The target is a band gap of 4.30 eV, with a tolerance of 0.10 eV, and the candidates are 8 crystals that contain magnesium. Their band gap is calculated one by one with GLLB-SC in GPAW. The crystal structures were not relaxed with the method used for the properties but, in a preceding step, with r2SCAN.

The mean atomic mass of every candidate is already known and is listed in the following table.

| candidate | mean atomic mass (u) |
|---|---|
| MgCdSe2 (R-3m) | 74 |
| CsKMgSe2 (P-4m2) | 71 |
| Ba3MgNb2O9 (P-3m1) | 51 |
| Mg2SiGeO6 (Cm) | 25 |
| Mg5PbTeSe4S (Cm) | 67 |
| MgH2 (Pnma) | 9 |
| Mg2SiSnN4 (C2) | 31 |
| MgCd3HgSe5 (Cm) | 96 |

For crystals that contain magnesium, it is known from earlier results that the mean atomic mass and the band gap mostly move in opposite directions: those with a higher mean atomic mass tend to have a smaller band gap. This served as a guide in choosing. For MgCdSe2, the first candidate, the band gap is 1.66 eV. Since the result lies below the target, the next candidate should have a lower mean atomic mass. This is MgH2, with 9 u, and its calculation gives 4.29 eV. This crystal is therefore the one that was sought, found after two runs.